At what pressure does the lattice parameter a of Ge2Pb5C3 (P3m1) come to 3.709 Å, within 0.005 Å? Calculations with rev-vdW-DF2 in CP2K 2026.2 answer this. The available settings are limited to 0, 1.5, 3 and 4.5 GPa.

At 0 GPa, the first calculation yields 3.782 Å. Our current value is too high, and pressure usually shortens the lattice parameters. The search therefore moves to 1.5 GPa, which gives 3.743 Å. Drawing a straight line through the last two results, we expect the target near 2.8 GPa. We take the closest available setting, 3 GPa, and get 3.707 Å. The result falls within the tolerance, so the search is finished after three runs.